# Picking a crystal from crystals that contain iron by its net spin moment per atom

Which of 15 crystals that contain iron has a net spin moment per atom of 0.6 μB, within 0.1 μB? To find out, the net spin moment per atom is calculated with PBE in VASP, one candidate at a time. The structures themselves were not optimized in this step but had already been relaxed with PBEsol. The table below gathers the density of states near the Fermi level of each candidate, taken from earlier calculations.

| candidate | DOS within 0.2 eV of the Fermi level (states/eV per atom) |
|---|---|
| MnFeCo3Pt3 (R-3m) | 1.0 |
| Fe3CoPt2 (P3m1) | 1.2 |
| Fe3Ni2 (R-3m) | 1.1 |
| Fe2RuPb (Heusler) | 1.1 |
| TaFePb2O6 (P4/mmm) | 0.3 |
| Fe2Ni3Pt3 (P4mm) | 0.9 |
| Fe2NiPt (Cmmm) | 0.6 |
| Fe3Cu3Se4 (Cm) | 0.7 |
| FeNi (P4/mmm) | 0.6 |
| Fe4Ni (C2/m) | 1.1 |
| GaFe2BiO6 (R3) | 0.5 |
| InFe2Sb (P2_1) | 1.0 |
| MnFeGe2 (P2_1) | 0.7 |
| Fe2Ni2N (P4/mmm) | 1.0 |
| La2ScFeO6 (P4/mmm) | 0.4 |

For crystals that contain iron, previous calculations show that those with a higher density of states near the Fermi level usually also have a larger net spin moment per atom, and the search makes use of this trend.

The first candidate is MnFeGe2, and its net spin moment per atom comes out at 0.8 μB. The value lies above the target. A lower density of states near the Fermi level is needed, and Fe2NiPt, with 0.6 states/eV per atom, gives 1.6 μB. With Fe2NiPt, the value went the wrong way, which shows that the density of states near the Fermi level is not the only thing that matters. Even so, the search carries on. Being too high, the result points towards a lower density of states near the Fermi level, so TaFePb2O6 is tried next. Its density of states near the Fermi level is 0.3 states/eV per atom, and it yields 0.4 μB. On a linear estimate from the last two results, the target lies at a density of states near the Fermi level near 0.3 states/eV per atom. La2ScFeO6, with 0.4 states/eV per atom, is the closest of the remaining crystals and gives 0.2 μB. La2ScFeO6 breaks the rule of thumb by moving away from the target, so more than the density of states near the Fermi level must be at work. The search continues nonetheless. Since the value is below the target, the search moves to a crystal with a higher density of states near the Fermi level, namely GaFe2BiO6 (0.5 states/eV per atom), which gives 0.6 μB. With that, the target of 0.6 μB is met within the tolerance, and the search has found its crystal after five runs.